This section determines the biaxial strain in the (0001) plane that brings the mean nearest-neighbour distance of GaN (wurtzite) to 1.9564 Å within 0.0008 Å. The calculations use PET-OMAD-S in UPET 0.3.1. The calculations cover only the settings -0.5, 0, +0.5 and +1 %.

A first calculation at 0 % returns 1.9461 Å. The value so far is too low. Since stretching a crystal usually moves its atoms apart, the next run moves to +1 %, which gives 1.9566 Å. Here the result reaches the target of 1.9564 Å within the tolerance, and the search ends. Interpolation places the setting for exactly 1.9564 Å at about +0.981 %.